**Finding the share of Se replaced by Te that gives LiGaSe2 (P-4m2) a chosen mean nearest-neighbour distance**

We look for the share of Se replaced by Te that brings the mean nearest-neighbour distance of LiGaSe2 (P-4m2) to 2.46 Å, allowing a tolerance of 0.01 Å. The calculations use PBEsol in SIESTA 5.4.2. Since calculations could be done at 0, 25, 75 and 100 % only, the question must be answered among these values.

A first calculation at 75 % yields 2.55 Å. The value is above the target. With only one point we cannot tell the direction, so we try 0 % as well, which gives 2.46 Å. We have thus reached 2.46 Å within the tolerance, and the search finishes here.